Among 12 crystals of space group P-43m that contain silicon, a crystal is sought whose shear modulus is 101.05 GPa, within 3.00 GPa. Each candidate is calculated in turn with PET-OMat-S, using UPET 0.3.1.

The table below lists the mean nearest-neighbour distance for each candidate, taken from earlier calculations.

```
candidate    mean nearest-neighbour distance (Å)
MoSi3C4                                     1.93
SiGe4Sn3                                    2.56
V4Ni4Si3Sn                                  2.38
Si3Ge5                                      2.44
Si7Ge                                       2.38
Ti4Ni3PtSi4                                 2.44
V3Co4MoSi4                                  2.36
Li4Ga4SiGe3                                 2.58
Si7Sn                                       2.41
Si5C3                                       2.00
Ti4NiPt3Si4                                 2.47
Si4Ge3Sn                                    2.46
```

Among crystals of space group P-43m that contain silicon, a larger mean nearest-neighbour distance has in earlier results mostly gone with a lower shear modulus. The search makes use of this. For the first candidate, Si5C3, the shear modulus is found to be 123.58 GPa. The result exceeds the target, so the search turns to a larger mean nearest-neighbour distance. With V3Co4MoSi4, whose mean nearest-neighbour distance is 2.36 Å, the value is 98.96 GPa. This crystal is the one sought, and the search ends here.